Find the biaxial strain in the (0001) plane at which ScInN2 (R-3m) has a mean nearest-neighbour distance of 2.304 Å, within 0.002 Å. The runs use PBEsol in VASP 6.6.1. The available settings are limited to 0, +1.2, +2.4 and +3.6 %.

Run 1, at 0 %, gives 2.264 Å. Because stretching a crystal usually moves its atoms apart, a result that is too low calls for +2.4 % next. It gives 2.291 Å. By a straight line through the last two runs, the target lies at about +3.6 %. Running +3.6 %, the closest available, yields 2.305 Å. This matches 2.304 Å within the tolerance, which ends the search.